The question is at which biaxial strain in the (100) plane the mean nearest-neighbour distance of MgZn4O5 (Cm) reaches 1.965 Å, within 0.001 Å. I answer it with r2SCAN calculations in VASP. My calculations are restricted to the settings -0.5, 0, +0.5 and +1 %, so I cannot evaluate any value in between.

At 0 %, the first calculation yields 1.968 Å. The last run left the value too high. Given that stretching a crystal usually moves its atoms apart, the next setting should be -0.5 %. With it I get 1.965 Å. This is close enough to 1.965 Å, so no further run is needed.